The task is to find the strain along [1-100] under uniaxial stress at which the volume per atom of ZnSe (P6_3mc) reaches 22.52 Å³, within 0.03 Å³. This is determined by calculations with PBEsol in Quantum ESPRESSO 7.5. Permitted settings for the runs: -1.5, 0, +1.5 and +3 %.

At −1.5 %, the calculated value is 22.17 Å³.

So far the value is too low. It is known that stretching a crystal usually gives it more volume. The next setting is therefore 0 %, which gives 22.31 Å³.

The target has not yet been reached in this direction, and +1.5 % is tried next. The result is 22.44 Å³.

A linear estimate from the last two points puts the target near +2.4 %. The run at +3 %, the closest available setting, gives 22.57 Å³.

The search ends without a match. Between the adjacent settings +1.5 % and +3 % the result crosses the target of 22.52 Å³, yet both results lie outside the tolerance. Best result: 22.57 Å³, at +3 %. Estimated setting for 22.52 Å³ by linear interpolation: about +2.4 %.